# Finding the biaxial strain in the (001) plane that gives CoCu3Pt3 (Imm2) a chosen mean nearest-neighbour distance

This search looks for the biaxial strain in the (001) plane that gives CoCu3Pt3 (Imm2) a mean nearest-neighbour distance of 2.488 Å. The tolerance is 0.001 Å. Each run uses EAM in LAMMPS. The search is limited to 0, +0.75, +1.5 and +2.25 %. Runs cannot be made at any other setting.

The first run is at 0 %. It gives 2.506 Å. No setting lies past the one used first. That first value was too high. The search can therefore move in one direction only. It moves to +1.5 %, which gives 2.497 Å. The last step closed part of the gap. Going further, to +2.25 %, gives 2.488 Å. The result meets the target of 2.488 Å within the tolerance. The search stops after three runs.

The table lists all runs described above. They appear in the order they were made.

```
strain (%)  mean nearest-neighbour distance (Å)
0                                         2.506
1.5                                       2.497
2.25                                      2.488
```